Among 8 crystals that contain gallium, which one has a formation energy of -0.37 eV/atom, to within 0.05 eV/atom? Candidates are calculated one after the other with PBE in VASP.

The volume per atom of each candidate is known from earlier calculations and is listed below.

```
candidate,volume per atom (Å³)
YGaO3 (P3m1),13.3
MnGaNi2Sn (Pnma),14.9
Ga3Ge (Cu3Au type),19.2
Sr6GaN5 (P6_3/mcm),21.3
GaInSbAs (I2_12_12_1),29.8
AlGa2PN2 (Cm),14.2
Ga4In2Sb3As3 (P3m1),28.9
Ga2Cd3GeO8 (Cm),12.7
```

In earlier results for crystals that contain gallium, those with a larger volume per atom have mostly shown a higher formation energy. The search makes use of this relation when selecting candidates.

1. The first calculation is carried out for Ga2Cd3GeO8 and yields a formation energy of -1.37 eV/atom.
2. Being below the target, this result points to a crystal with a larger volume per atom. Sr6GaN5, whose volume per atom is 21.3 Å³, gives -0.59 eV/atom.
3. The value lies below the target. The search therefore moves to Ga4In2Sb3As3, whose volume per atom of 28.9 Å³ is larger, and obtains -0.19 eV/atom.

The search ends without a match. Based on the results so far and the rule that guided the search, the wanted crystal should have a volume per atom between 21.3 Å³ and 28.9 Å³, but none of the remaining candidates falls in that interval. After three runs, the closest result was that of Ga4In2Sb3As3, at -0.19 eV/atom.